### Search for a target minimum direct gap among crystals that contain nitrogen

Out of 11 crystals that contain nitrogen, the search looks for one with a minimum direct gap of 0.66 eV ± 0.10 eV. Each candidate is calculated in turn with AM05 in VASP. All calculations start from structures previously relaxed with PBE. The mean atomic mass of each candidate is already known and is listed below.

```
candidate   structure  mean atomic mass (u)
Y2GaInN4        P-42m                    52
ZrSi2N4            Pm                    29
SiGeN2O            Cc                    29
Si3N4          P6_3/m                    20
Sc3In2N5         R-3m                    43
ZrRuN2           R-3m                    55
AlN         rock salt                    20
ScInN2           R-3m                    47
Sc5AlN6          P31m                    28
Sc2Si3N4O3    P-42_1m                    23
AlB2N3             Cm                    15
```

Among crystals that contain nitrogen, a higher mean atomic mass has mostly gone with a smaller minimum direct gap in earlier results, and the search uses this as a guide.

ScInN2 is taken first. Its minimum direct gap comes out as 2.31 eV. As the result exceeds the target, the next candidate should have a higher mean atomic mass. ZrRuN2, with 55 u, yields 0.63 eV. With this result the target of 0.66 eV is met within the tolerance, and this crystal is therefore the answer.